Target: a density of 7.63 g/cm³ for PbS (rock salt), within 0.01 g/cm³. Calculations with PBEsol in VASP search over strain along [001] under uniaxial stress. The search is limited to runs at -1.5, -0.75, 0, +0.75 and +1.5 %.

The search starts at 0 % and gets 7.73 g/cm³.

Because stretching a crystal usually lowers its density, a value that is too high points to +0.75 %. That setting gives 7.68 g/cm³.

A straight line through the last two runs reaches the target at about +1.50 %. The nearest available setting, +1.5 %, gives 7.63 g/cm³.

That is close enough to 7.63 g/cm³, within tolerance, so no further run is made.

Every run described, listed in order:

```
strain (%)  density (g/cm³)
0                      7.73
0.75                   7.68
1.5                    7.63
```